We look for the biaxial strain in the (100) plane that gives TaNbCN (P4/mmm) an in-plane stress of 8.77 GPa, within 1.00 GPa. Each run is a PET-MAD-S 1.6 calculation in UPET 0.3.1. Runs were possible at a fixed set of settings only. These were -2.4, -1.2, +1.2 and +2.4 %.

We start at -2.4 %. The result is -10.74 GPa. The search tries -1.2 % next and gets -4.94 GPa. The reason for this choice is simple. The value was too low, and more stretching needs more tensile stress. A linear estimate from the last two results points to about +1.6 %. We run the closest setting, +1.2 %, and get 4.85 GPa. Fitting a straight line to the last two runs gives about +2.2 %. So the next run is at +2.4 %. It gives 9.39 GPa. That is within the tolerance, and the search ends.

Here are all the runs from this search, in the order they were carried out.

```
strain (%),in-plane stress (GPa)
-2.4,-10.74
-1.2,-4.94
1.2,4.85
2.4,9.39
```